# Setting thickness of a film with (10-10) faces so that AlSb (wurtzite) has the wanted band gap

This search concerns AlSb (wurtzite): which thickness of a film with (10-10) faces gives a band gap of 0.96 eV, within 0.01 eV? Each run is a PBEsol calculation in Quantum ESPRESSO. We can only run the calculations at 3.8, 7.5, 11.3 and 15.1 Å.

The search opens with a run at 15.1 Å, which gives 0.93 eV. The value from the first run, made at the extreme setting, is too low. With only one direction left, we take 11.3 Å next. The result is 0.96 eV. The result matches the target within the tolerance, so we stop here.